Using r2SCAN+rVV10 in VASP, we calculate the change in volume per atom of 8 point defects in crystals that contain platinum one by one until we find a value within 0.1 % of −0.9 %. Previous calculations provide the distance to the site's neighbours for every candidate:

<table>
<tr><th>candidate</th><th>crystal structure</th><th>defect</th><th>mean distance to neighbours (Å)</th></tr>
<tr><td>PtTeSe</td><td>P3m1</td><td>Br-doped, cell of 27 atoms</td><td>2.765</td></tr>
<tr><td>PtSn3Se8</td><td>P-3m1</td><td>4.17% As</td><td>2.695</td></tr>
<tr><td>PtSe2</td><td>CdI2 type</td><td>Al-doped, cell of 27 atoms</td><td>2.526</td></tr>
<tr><td>PtSeS</td><td>P3m1</td><td>8.33% P</td><td>2.384</td></tr>
<tr><td>PtSn2Se5S</td><td>Cm</td><td>20% As</td><td>2.637</td></tr>
<tr><td>VPtS4</td><td>P-3m1</td><td>Fe-doped, cell of 24 atoms</td><td>2.281</td></tr>
<tr><td>AgPt3</td><td>Cu3Au type</td><td>16.7% Ga</td><td>2.795</td></tr>
<tr><td>In7Pt3</td><td>Im-3m</td><td>7.14% Hg</td><td>2.846</td></tr>
</table>

Earlier results for point defects in crystals that contain platinum show that those with a larger distance to the site's neighbours mostly have a larger change in volume per atom. We use this to guide the choice of the next candidate.

Starting with In7Pt3 with 7.14% Hg, we obtain 0.2 %.

Too high. We move to a crystal with a smaller distance to the site's neighbours, namely Br-doped PtTeSe (2.765 Å), which gives 2.0 %.

Br-doped PtTeSe went the wrong way, contrary to the rule of thumb. Clearly the distance to the site's neighbours does not decide everything here, and we carry on. Since the value is too high, the next choice is Al-doped PtSe2, whose distance to the site's neighbours of 2.526 Å is smaller. It yields −0.9 %.

That result is within the tolerance, so this crystal is the one sought.